# Finding the biaxial strain in the (100) plane that gives Y2TaNbO8 (C2) a desired density

For Y2TaNbO8 (C2), the biaxial strain in the (100) plane is sought at which its density comes to 6.29 g/cm³, within 0.01 g/cm³, by means of MACE-MPA-0 calculations performed with MACE. Calculations are available only at -2.25, -1.5, -0.75 and 0 %, so the answer can be given only in terms of these settings.

The first run, at -1.5 %, gives 6.41 g/cm³.
The present value is too high. Given that stretching a crystal usually lowers its density, the appropriate step is towards -0.75 %, and the run at that setting returned 6.35 g/cm³.
The last two runs, joined by a straight line, suggest that the target lies at about 0.00 %. The next run therefore uses 0 %, the nearest setting available, and gives 6.29 g/cm³.
No further calculation is required, as this result already lies within the tolerance.